The aim is to find, among 11 crystals of space group Pmm2, a crystal whose effective hole mass is 0.461 mₑ within 0.020 mₑ. Each candidate is calculated in turn with r2SCAN in the unnamed plane-wave code. The minimum direct gap of each candidate is known from earlier calculations. The values are listed below.

| candidate | minimum direct gap (eV) |
|---|---|
| Al2In4AsP5 | 1.56 |
| Si7Ge | 0.88 |
| AlTlAsP | 0.47 |
| TaAlPb2O6 | 2.06 |
| Zr2ZnPbS6 | 2.09 |
| TiSnPb2O6 | 2.71 |
| MgZn5Se6 | 2.04 |
| HfSnPb2O6 | 3.08 |
| Zn3CdO4 | 0.68 |
| ZrSnPb2O6 | 3.02 |
| Al5InP6 | 1.72 |

Earlier results are available for crystals of space group Pmm2. They show that the effective hole mass mostly rises with the minimum direct gap, so a larger minimum direct gap points to a larger effective hole mass. This guides the selection. The first calculation, for TaAlPb2O6, gives 0.517 mₑ. The value lies above the target. The next choice is Al5InP6, with a smaller minimum direct gap of 1.72 eV. It gives 0.460 mₑ. This value is within the tolerance. The search ends with this crystal, after two runs.